**A worked example: the ionisation energy of GeSe (single layer) as a function of the share of Se replaced by Te**

Here we want to know what share of Se replaced by Te brings the ionisation energy of GeSe (single layer) to 4.437 eV, within a tolerance of 0.020 eV. Each step is a calculation with SCAN using VASP 6.6.1. The structures used here were relaxed beforehand with a different method, PBE. For this question, the allowed settings are 0, 25, 50, 75 and 100 %. A run at any other setting is not possible.

To begin, a run at 25 % yields 4.546 eV. That is too high. With only one run, we do not yet know which way to go, so a second run is made at 75 %. It gives 4.424 eV.

We are now within the tolerance, which ends the search after two runs. To hit 4.437 eV exactly, interpolation between the runs points to a setting of about 69.7 %.